**Searching crystals of space group Cm for a target longitudinal speed of sound**

We look for a crystal with a longitudinal speed of sound of 6.175 km/s, allowing 0.100 km/s, among 8 crystals of space group Cm. One candidate at a time is calculated with PBEsol in VASP. Earlier calculations give the volume per atom for every candidate, as listed below.

| candidate | volume per atom (Å³) |
|---|---|
| Al6SbAs4P | 23.45 |
| Cd2MoSiO7 | 13.73 |
| Mg3ZnCd2Te6 | 32.67 |
| KPTeH2O3 | 16.26 |
| NaPTeH2O3 | 15.03 |
| Tl2Bi2Te3Se | 32.43 |
| RbPTeH2O3 | 17.35 |
| ZrHfGe2O8 | 12.64 |

For crystals of space group Cm, previous results suggest a simple guide: where the volume per atom is larger, the longitudinal speed of sound is mostly lower. The candidates are picked with this in mind.

We begin with NaPTeH2O3. Its longitudinal speed of sound comes out as 3.423 km/s.

That is too low, so the next candidate has a smaller volume per atom: ZrHfGe2O8, with 12.64 Å³. It gives 6.635 km/s.

A linear estimate from the last two results places the target near a volume per atom of 12.98 Å³. The closest remaining candidate is Cd2MoSiO7, at 13.73 Å³. It gives 5.253 km/s.

The search stops here without a result. Applied to the results so far, the rule used in this search narrows the volume per atom of the wanted crystal to the interval from 12.64 Å³ to 13.73 Å³. No untried candidate lies in that interval. The closest computed value is 6.635 km/s, which is that of ZrHfGe2O8.